My target is a lattice parameter c of 13.48 Å for Sc3GaO6 (R3), with a tolerance of 0.02 Å. I vary the pressure and calculate each setting with LDA in VASP 6.6.1. My runs are restricted to 0, 4, 8 and 12 GPa.

I started at 0 GPa, which gives 13.84 Å. The value so far was too high. Since pressure usually shortens the lattice parameters, I moved to 4 GPa, on the side this points to, and obtained 13.71 Å. The linear estimate from the last two runs is about 11.1 GPa. At 12 GPa, the nearest setting I can use, the result is 13.47 Å. This meets the target within the tolerance, so I concluded the search after three runs.

I have collected every run mentioned above in the following table, in the order in which I made them.

\begin{tabular}{lr}
\hline
pressure (GPa) & c (Å) \\
\hline
0 & 13.84 \\
4 & 13.71 \\
12 & 13.47 \\
\hline
\end{tabular}